A density of states near the Fermi level of 0.67 states/eV per atom, within 0.02 states/eV per atom, is sought among 9 films that contain nickel. The density of states near the Fermi level of each candidate is obtained separately from a PBEsol calculation in GPAW 26.7.0. Values of the mean nearest-neighbour distance from earlier calculations are available for all candidates and are shown below.

```
candidate      crystal structure                     film  mean nearest-neighbour distance (Å)
CaNi2Ge2(100)             I4/mmm                    4.0 Å                               2.3963
FeNiB2(010)               Pmc2_1                    3.9 Å                               1.8603
BeCoNiGe(110)              F-43m                    7.7 Å                               2.2971
NiSi2(111)              fluorite                    6.2 Å                               2.3090
BaNiS2(100)               P4/nmm                   10.8 Å                               2.4424
TiVNiGe(100)              Pmn2_1                    4.2 Å                               2.3799
TiNiGe2(010)              Pmn2_1                   11.5 Å                               2.4566
Ni2CuSn(100)                Ama2                    8.5 Å                               2.5214
Ni2Cu3(111)                    –  10 Å, Ni at the surface                               2.4796
```

Among films that contain nickel, a larger mean nearest-neighbour distance has generally gone together with a higher density of states near the Fermi level in earlier results, which helps to decide which candidate to try.

The calculation for TiNiGe2(010), the first candidate, yields a density of states near the Fermi level of 0.54 states/eV per atom.

Since the result lies below the target, the next candidate should have a larger mean nearest-neighbour distance. The crystal Ni2CuSn(100), with 2.5214 Å, gives 0.66 states/eV per atom.

The value is close enough to the target of 0.67 states/eV per atom, so the search ends with this crystal.